Screening crystals with the rock-salt structure for a chosen Debye temperature

Task: find which of 9 crystals with the rock-salt structure had a Debye temperature of 335.6 K, within 10.0 K. The Debye temperature was calculated with MACE-MPA-0+D3(BJ) in MACE, one candidate at a time. Candidates, with their mean atomic mass already known:

| candidate | mean atomic mass (u) |
|---|---|
| MgS | 28.2 |
| SrS | 59.8 |
| BaO | 76.7 |
| CaS | 36.1 |
| MgTe | 76.0 |
| CdS | 72.2 |
| SrO | 51.8 |
| CsF | 76.0 |
| RbF | 52.2 |

Among crystals with the rock-salt structure, a higher mean atomic mass had mostly gone with a lower Debye temperature in earlier results. The search was steered by this. The search began with BaO. Result: 294.2 K. The last result was below the target. Next was CdS, chosen for its lower mean atomic mass of 72.2 u, and it gave 294.2 K. Below target, so the search went to SrS, whose mean atomic mass of 59.8 u is lower. Result: 340.8 K. That matched the target of 335.6 K within the tolerance, and the search among crystals stopped here.